**Searching crystals of two elements for a given maximum instantaneous d-shell moment**

The question here is which of 12 crystals of two elements has a maximum instantaneous d-shell moment of 1.780 μB, within 0.060 μB. We calculate the maximum instantaneous d-shell moment one candidate at a time with PBEsol+DMFT in w2dynamics. The crystal structures were relaxed beforehand with PBEsol, and these calculations start from those structures. DMFT describes the paramagnet at 600 K.

Here is the maximum lasting d-shell moment for each candidate, known from earlier calculations:

| candidate | structure | max. lasting moment of a d shell (μB) |
|---|---|---|
| MnPt5 | Cmmm | 3.90 |
| Mn2B | I4/mcm | 0.35 |
| PtRu | P4/mmm | 0.23 |
| CrPt | P4/mmm | 1.54 |
| NbSi2 | Fddd | 0.02 |
| NiAg | P4/mmm | 0.44 |
| Fe3Co5 | I4/mmm | 1.63 |
| Ni3Ge | Cu3Au type | 0.08 |
| CoNi4 | C2/m | 1.14 |
| RuMo | Pmma | 0.12 |
| CoPt2 | I4/mmm | 1.31 |
| Mn4Al3 | I4/mmm | 0.44 |

Earlier results give a useful rule for crystals of two elements: where the maximum lasting d-shell moment is larger, the maximum instantaneous d-shell moment is mostly larger as well. We let this guide the choice. We start with NiAg, and its maximum instantaneous d-shell moment comes out as 0.997 μB. As the result falls short of the target, CrPt, with a larger maximum lasting d-shell moment of 1.54 μB, is calculated next and gives 2.559 μB. The linear estimate from the last two results is a maximum lasting d-shell moment of about 0.99 μB. We take CoNi4 (1.14 μB), the closest one left, and get 1.708 μB. A straight line through the last two results puts the target at a maximum lasting d-shell moment of about 1.17 μB. Of the crystals left, CoPt2 comes closest with 1.31 μB, and it gives 1.797 μB. That settles it: this is the crystal we were looking for, found after four runs.